Matching the Debye temperature to a target across crystals of space group I4/mmm

Task: among 12 crystals of space group I4/mmm, find one with a Debye temperature of 206.98 K ± 20.00 K. Each candidate is calculated separately with PBEsol in VASP.

The candidates and their volumes per atom, as obtained in earlier calculations:

```
candidate,volume per atom (Å³)
SrAg2Ge2,20.8
Al2Fe,12.5
K6SeS2,34.3
ScZn2,16.4
Hf2TiC3,11.5
SnPb2Se3,27.7
BaBe2As2,19.2
Mg3Zn2Se5,19.5
Ca2As,26.4
Sn4PbSe5,26.7
MoSi2,13.3
CsAuCl3,29.0
```

Among crystals of space group I4/mmm, a larger volume per atom has mostly gone with a lower Debye temperature in earlier results, and the search uses this.

The first candidate is MoSi2, with a Debye temperature of 756.54 K.

Above the target. Next is K6SeS2, whose volume per atom is larger at 34.3 Å³, with a result of 221.49 K.

This crystal is the one sought, and the search ends here.